The question here is at which pressure the volume per atom of V3O5 (C2/c) comes to 9.85 Å³, to within 0.01 Å³. Calculations with PBEsol in the unnamed code are used to find it. Calculations can be run only at the settings 0, 0.3, 0.7, 1.5 and 3 GPa.

The first run, at 0.7 GPa, gives 9.89 Å³. We know that pressure lowers the volume per atom. With the current value too high, this points to 1.5 GPa as the next setting, and the run there gives 9.85 Å³. Since this falls within the tolerance, the search ends after two runs.